On the share of Ta replaced by Nb required for a chosen formation energy in Ta2O5 (Pbam)

Using CP2K at the PBE level, we search for the share of Ta replaced by Nb at which Ta2O5 (Pbam) attains a formation energy of −2.687 eV/atom, to within 0.020 eV/atom. The settings considered here are limited to 0, 25, 50, 75 and 100 %.

An initial run at 100 % yields −2.556 eV/atom. The starting setting lay at the end of the available range and produced a value that was too high. Only settings on one side are thus admissible, and 50 %, tested next, gives −2.716 eV/atom. Since the target falls between the values obtained at 50 % and 100 %, an intermediate setting, 75 %, is chosen next. It gives −2.636 eV/atom. Neither of the neighbouring settings 50 % and 75 % reproduces −2.687 eV/atom within the tolerance, although their results lie on either side of it. The closest value, −2.716 eV/atom, is that of 50 %. A linear estimate between the two places the target at about 59 %.